The aim was to find the pressure that brings the minimum direct gap of LuTaO4 (P-4m2) to 5.913 eV, within a tolerance of 0.005 eV, on the basis of PBE0@PBE calculations carried out in GPAW. The geometries were taken from earlier relaxations performed with PBEsol. Runs can be carried out only at 0, 1.5, 3, 4.5 and 6 GPa, with no intermediate settings.

Starting at 0 GPa, we obtain 5.819 eV.

With the first run placed at one end of the range of settings and its result too low, all remaining candidates lie on a single side. Among them, 1.5 GPa comes next, and it gives 5.844 eV.

According to a linear estimate from the last two runs, the target is reached at about 5.6 GPa. At 6 GPa, the closest available setting, we find 5.911 eV.

This value is within the tolerance, so the search ends after three runs.